### Picking out one of the elemental crystals by its longitudinal speed of sound

The task: find, among 9 elemental crystals, a crystal whose longitudinal speed of sound is 6.216 km/s, within 0.200 km/s. Each candidate gets its own PBE+D3(BJ) calculation in CP2K.

From earlier calculations, each candidate has the following volume per atom:

\begin{tabular}{lr}
\hline
candidate & volume per atom (Å³) \\
\hline
Al (fcc) & 15.74 \\
C (diamond) & 5.64 \\
Sn (I4/mmm) & 27.34 \\
Sb (bcc) & 26.56 \\
Li (hcp) & 18.92 \\
Se (P3\_221) & 24.37 \\
Te (P3\_221) & 32.75 \\
Te (C2/m) & 31.74 \\
Sn (diamond) & 35.98 \\
\hline
\end{tabular}

The choice follows a trend seen in earlier results for elemental crystals. Those with a larger volume per atom mostly have a lower longitudinal speed of sound. We start with C, whose longitudinal speed of sound comes out at 18.062 km/s. The value is too high. Next comes Sn (I4/mmm), whose volume per atom of 27.34 Å³ is larger, and it gives 3.012 km/s. The last two results, on a straight line, place the target at a volume per atom near 22.72 Å³. Se lies closest with 24.37 Å³ and gives 3.247 km/s. Since the value lies below the target, we move to a smaller volume per atom and take Li, at 18.92 Å³. It yields 6.239 km/s. The result lies within the tolerance of the target, which makes this the crystal we seek.